Target: a mean nearest-neighbour distance of 1.95 Å, within 0.01 Å. The candidates are 10 crystals that contain nitrogen. We run PET-OMAD-S calculations in UPET 0.3.1, one crystal after another.

Known values of mean atomic mass for the candidates:

```
candidate   structure  mean atomic mass (u)
TaNbCN          I-4m2                    75
Zr2HfTiN4        P2/m                    58
YAlGa2N4          I-4                    39
Mg4AsNCl2       I-4m2                    32
Al4GaInN6        P3m1                    31
Sc3InN4         Pm-3m                    38
AlIn5N6         P-4m2                    57
Si3Ge3N8         Imm2                    30
Al2InN3         I-4m2                    35
Al3Ga2AsN4        R3m                    35
```

Earlier results for crystals that contain nitrogen show a trend. Those with a higher mean atomic mass mostly have a larger mean nearest-neighbour distance. We use this to guide the choice.

1. The search begins with Zr2HfTiN4, which gives 2.20 Å.
2. This is too high. So we pick a crystal with a lower mean atomic mass: Al2InN3, at 35 u. It gives 1.95 Å.

This crystal matches the target within the tolerance. The search is done.